Search over biaxial strain in the (001) plane for a chosen density of BN (zinc blende)

Calculations with revTPSS in VASP were used to find at which biaxial strain in the (001) plane the density of BN (zinc blende) came to 3.732 g/cm³, within 0.010 g/cm³. Only the settings -4.5, -3, -1.5 and 0 % were open to calculation.

At 0 %, the starting point, the result was 3.477 g/cm³. -3 % was tried next and gave 3.646 g/cm³. It had been chosen because the value was too low and because stretching a crystal usually lowers its density. From the last two runs, a linear estimate placed the target at roughly -4.5 %. The nearest setting available was -4.5 %, which gave 3.737 g/cm³. This was within the tolerance, and the search ended.